The search is among 13 crystals that contain sulfur. The target is a minimum direct gap of 1.3 eV, within 0.1 eV. Calculations are made singly, with SCAN+rVV10 in VASP.

Earlier work provides mean nearest-neighbour distance for each candidate, as listed in the following table.

```
candidate      structure  mean nearest-neighbour distance (Å)
GaS                 Pnnm                                2.319
ZnS               P6_3mc                                2.318
Na2CuPS4             I-4                                2.284
SiS2               I-42d                                2.132
PtS2           CdI2 type                                2.372
Al3CuP2S2          P-4m2                                2.312
Li2MgSiSe3S           Cm                                2.298
Ga2S3             I4_1md                                2.245
Be2SeS             P-4m2                                2.146
CuAu2PS4             I-4                                2.200
Al3CuAs2S2         P-4m2                                2.349
HgPb5Se2S4         P-6m2                                2.824
ZnS          zinc blende                                2.320
```

The choice is guided by earlier results for crystals that contain sulfur. In these, a larger mean nearest-neighbour distance mostly went with a smaller minimum direct gap.

The first candidate is Al3CuAs2S2. Its minimum direct gap comes out as 1.6 eV. This is too high. So a crystal with a larger mean nearest-neighbour distance is taken next: PtS2, with 2.372 Å. It gives 1.3 eV. The crystal sought has therefore been found.